Finding the share of Al replaced by Ga that gives Al2TeSe (single layer) a chosen lattice parameter a

We want to find the share of Al replaced by Ga at which Al2TeSe (single layer) has a lattice parameter a of 3.9787 Å, with a tolerance of 0.0010 Å. To do this, we run PBE calculations in the unnamed plane-wave code at several settings. The calculations can only be run at the following settings: 0, 33.3, 50, 83.3 and 100 %.

To start, we try 50 %, which gives 3.9713 Å. The result lies below the target, but from a single run the right direction is unknown. A run at 33.3 % gives 3.9635 Å. We stepped the wrong way. Going the other way, to 100 %, gives 3.9811 Å. A linear estimate from the last two runs puts the target at roughly 91 %. The nearest setting available is 83.3 %, and the run there yields 3.9782 Å. This result meets the target within the tolerance, so we stopped the search at this point.